The question is which of 15 crystals of space group P4/mmm has a formation energy of -1.9975 eV/atom to within 0.1000 eV/atom. The formation energy is obtained candidate by candidate from r2SCAN calculations in VASP. For reference, the table lists the mean nearest-neighbour distance of each candidate, taken from earlier calculations.

```
candidate,mean nearest-neighbour distance (Å)
TiAl2PbO6,1.967
Cs2SrV4O12,1.896
La6SnPb,3.566
Li6BiAs,2.752
Ba3ZrSn2O9,2.242
ZrHfTi2N4,2.192
Mn2CoPt,2.549
Pb4Te2SeS,3.165
HfTaRu4Si4,2.459
HfTaC2,2.264
Ti3Co2Cu,2.574
AuBi3,2.881
SrZr2SnO6,2.244
NbRu,2.744
TiCrN2,2.091
```

Within crystals of space group P4/mmm, those with a larger mean nearest-neighbour distance have in earlier results mostly shown a higher formation energy, so the mean nearest-neighbour distance serves as a guide when choosing among the candidates. We start with Li6BiAs and obtain a formation energy of -0.6812 eV/atom. The value is too high. A smaller mean nearest-neighbour distance should help, so we take ZrHfTi2N4, whose mean nearest-neighbour distance is 2.192 Å, and obtain -1.9364 eV/atom. This crystal satisfies the target of -1.9975 eV/atom, which ends the search.